## Crystals that contain tantalum: finding a crystal by its shear modulus

We have 11 crystals that contain tantalum. We want one whose shear modulus is 149.9 GPa, give or take 5.0 GPa. Candidates are calculated one by one with PET-OMAD-S in UPET 0.3.1. From earlier calculations we have the formation energy of all candidates. The table lists them.

```
candidate         formation energy (eV/atom)
TaNbVC2 (R3m)                          -0.57
TaPdSi (Pnma)                          -0.69
TiTaNbRu3 (Pmm2)                       -0.41
TaW2CN2 (P-6m2)                        -0.68
Ta2GeC (Immm)                          -0.17
TaV5CN5 (P3m1)                         -1.08
TiTa2Si6 (C222)                        -0.61
HfTaVC3 (P3m1)                         -0.73
TaNbIr6 (Fm-3m)                        -0.65
TaWMo3N5 (P3m1)                        -0.65
Ta5WN6 (Pmm2)                          -1.20
```

For crystals that contain tantalum, earlier results link formation energy and shear modulus. Where the formation energy is higher, the shear modulus is mostly lower. That steers the search.

We begin with Ta5WN6. It gives 198.3 GPa.

The result is above the target. We move to TaV5CN5, with a higher formation energy of -1.08 eV/atom. Its result is 149.8 GPa.

That matches 149.9 GPa. The search ends after two runs.